## Finding the pressure that gives CsF (rock salt) a chosen minimum direct gap

The question: at which pressure does the minimum direct gap of CsF (rock salt) reach 8.25 eV, within 0.03 eV? Calculations with G0W0@PBE in VASP 6.6.1 answer it. The crystal structures were relaxed beforehand with r2SCAN. Runs are available only at 0, 2, 4 and 6 GPa.

The starting point is 2 GPa. There the value is 8.47 eV.

Too high so far. We cannot yet tell which way to move. The second run, at 6 GPa, yields 8.16 eV.

Draw a straight line through the last two results. It meets the target near 4.8 GPa. We run the nearest setting, 4 GPa, and get 8.30 eV.

The search ends without a match. Settings 4 GPa and 6 GPa sit next to each other. Their results enclose 8.25 eV. Neither is close enough. The best run is 4 GPa, giving 8.30 eV. A linear estimate places the target at about 4.7 GPa.